This entry searches 10 crystals that contain aluminium for an effective electron mass of 0.40 mₑ within 0.01 mₑ, calculating one candidate at a time by revTPSS in VASP 6.6.1. Before these calculations I relaxed the crystal structures with a different method, PBE. I list the band gap of each candidate as found in earlier calculations.

```
candidate              structure  band gap (eV)
LaYAl2O6                   P-3m1           3.37
LuYAl2O6                   P-3m1           3.55
YAl2BN4                     P3m1           1.83
Al3As2P                     P3m1           1.40
ScAl2BN4                    P3m1           2.34
Ga3AlN4                       Pm           2.09
Li2Al2SiGe3O12                P1           3.77
Al3SbAs2                    C222           0.97
Mg3Al2N4                    C2/c           2.67
LaAlO3          cubic perovskite           3.40
```

The choice is guided by a trend seen earlier for crystals that contain aluminium. Where the band gap is larger, the effective electron mass is mostly larger as well.

The first candidate is Mg3Al2N4, and its effective electron mass comes out as 0.25 mₑ.

The result stays under the target, so the next candidate should have a larger band gap. For LuYAl2O6, with 3.55 eV, I get 0.37 mₑ.

Drawing a straight line through the two latest results, I expect the target at a band gap of roughly 3.77 eV. Among those left, Li2Al2SiGe3O12, at 3.77 eV, is nearest, and I obtain 0.42 mₑ.

The search ends without a match. From the results so far and the rule that guided the search, the wanted crystal should have a band gap between 3.55 eV and 3.77 eV, but none of the untried candidates falls in that range. The closest result was that of Li2Al2SiGe3O12, at 0.42 mₑ.